**Searching point defects in crystals that contain sulfur for a chosen change in volume per atom**

Task: pick out, from 8 point defects in crystals that contain sulfur, one with a change in volume per atom of -1.8 % (within 0.2 %). The change in volume per atom comes from WC runs in SIESTA, one crystal per run. Below is the distance to the site's neighbours for each candidate. These values come from earlier calculations.

| candidate | crystal structure | defect | mean distance to neighbours (Å) |
|---|---|---|---|
| Zn8SeS7 | P3m1 | 14.3% Cl | 2.6123 |
| ZnHgS2 | P6_3mc | Ga-doped, cell of 32 atoms | 2.3610 |
| Hf4S7O | P1 | 7.14% Cl | 2.6372 |
| Zn5TeSe2S2 | I-4m2 | 20% Al | 2.3583 |
| ZnCd2HgSe3S | Pm | As-doped, cell of 32 atoms | 2.5189 |
| PtS | P4_2/mmc | Bi-doped, cell of 32 atoms | 2.6907 |
| Li2ZnSnS4 | I-4 | Ga-doped, cell of 32 atoms | 2.3030 |
| ZnCu2GeS4 | I-42m | 12.5% Cl | 2.5203 |

Among point defects in crystals that contain sulfur, a larger distance to the site's neighbours mostly goes with a larger change in volume per atom. We use this to choose the next candidate.

1. The first candidate is Hf4S7O with 7.14% Cl. Its change in volume per atom comes out at -0.1 %.
2. A smaller distance to the site's neighbours should bring the value down. So we try ZnCu2GeS4 with 12.5% Cl, at 2.5203 Å. The result is 3.5 %.
3. Against the rule of thumb, ZnCu2GeS4 with 12.5% Cl takes us further from the target. The distance to the site's neighbours is clearly not the only factor. We keep going. A smaller distance to the site's neighbours should bring the value down. So we try Ga-doped Li2ZnSnS4, at 2.3030 Å. The result is -1.7 %.

That matches -1.8 %. The search ends after three runs.